Wanted is the biaxial strain in the (001) plane at which the density of LiBiS2 (P4/mmm) comes to 5.12 g/cm³, give or take 0.01 g/cm³. The answer comes from calculations with CHGNet 0.3.0 in the chgnet package. The available settings are limited to 0, +0.75, +1.5 and +2.25 %.

At 0 %, the first calculation gives 5.25 g/cm³. So far the value is too high. It is known that stretching a crystal usually lowers its density. This points to +0.75 % as the next setting. The result is 5.18 g/cm³. Joined by a straight line, the last two runs reach the target at about +1.39 %. So the next run is at +1.5 %, the nearest setting available. It gives 5.12 g/cm³. The result is close enough to the target. No further runs are needed.